Search over pressure for a target lattice parameter a in Ge2SnSe3 (C2/m)

The aim here is to find the pressure at which Ge2SnSe3 (C2/m) has a lattice parameter a of 20.641 Å, within 0.030 Å. The lattice parameter a was calculated with PBE in the unnamed code. Only the settings 0, 1.5, 3 and 6 GPa are accessible in these calculations.

The search begins at 0 GPa, with a result of 21.283 Å. At this point the value is too high. It is known that pressure usually shortens the lattice parameters. Following this, we chose 1.5 GPa, which gives 21.089 Å. The linear estimate based on the last two runs is about 5.0 GPa. At 6 GPa, the nearest setting available, the result is 20.644 Å. This is within the tolerance, so the search is complete.

All of the runs described in this section are summarized below, in the sequence in which they were performed.

| pressure (GPa) | a (Å) |
|---|---|
| 0 | 21.283 |
| 1.5 | 21.089 |
| 6 | 20.644 |